# Searching crystals that contain aluminium for a chosen mean nearest-neighbour distance

The task is to find, among 13 crystals that contain aluminium, a crystal whose mean nearest-neighbour distance is 2.5764 Å, to within 0.0200 Å. Each candidate is calculated in turn with PET-OMat-S in UPET.

Each candidate's mean atomic mass is known in advance. The values are as follows.

| candidate | structure | mean atomic mass (u) |
|---|---|---|
| AlBAsN | R3m | 31.7 |
| Al5In2Sb2As5 | R3m | 70.2 |
| AlGa5P6 | R3 | 46.8 |
| ZnAl2SnN4 | Pm | 36.8 |
| Al5SbAs3P | Cm | 51.2 |
| Li2Al4NiPt | R-3m | 46.9 |
| TiNbAl2Ni4 | P4/mmm | 53.7 |
| AlGaFe3 | R-3m | 52.8 |
| Ti2AlFeO6 | R-3 | 27.5 |
| Al6AsP5 | Cm | 32.6 |
| Al3Ga3Bi2N4 | Cm | 63.7 |
| Al2Ga3InN6 | P-4m2 | 38.5 |
| AlGa3SbAsP2 | Amm2 | 61.8 |

In earlier results for crystals that contain aluminium, the mean atomic mass and the mean nearest-neighbour distance have mostly risen together, so that a higher mean atomic mass usually means a larger mean nearest-neighbour distance. We follow this pattern when choosing the next candidate.

1. Our first choice is AlGa5P6, and its mean nearest-neighbour distance turns out to be 2.3818 Å.
2. Below the target: a higher mean atomic mass is needed, and TiNbAl2Ni4, at 53.7 u, gives 2.5644 Å.

This crystal therefore meets the target, and the search stops after two runs.